### Finding the pressure that gives Hf2SN2 (P-3m1) a wanted lattice parameter c

We want the lattice parameter c of Hf2SN2 (P-3m1) to be 6.3032 Å, within 0.0090 Å, and vary the pressure to get there. The calculations use PET-OMAD-S in UPET 0.3.1. The available settings are 0, 3, 6, 9 and 12 GPa. Runs at other values are not possible.

We start at 0 GPa and obtain 6.3512 Å. So far the result is too high. From physics we know that pressure usually shortens the lattice parameters. Following that, the next run is at 3 GPa, which gives 6.3044 Å. This is within the tolerance, so the search stops here.